The question is at which share of In replaced by Al the Poisson's ratio of InP (zinc blende) reaches 0.2655, within 0.0010. We answer it with PBE calculations in CP2K. In this protocol, the allowed settings are fixed to 0, 25, 50, 75 and 100 %. Intermediate settings cannot be run.

The first run, at 0 %, gives 0.2740.

Because the opening run was made at an extreme setting and already gave a value that is too high, the search can only move in one direction. We continue with 50 %, which yields 0.2650.

With this, the target of 0.2655 is met within the tolerance, and the search stops.

By interpolation between the runs, the setting for exactly 0.2655 is about 47.2 %.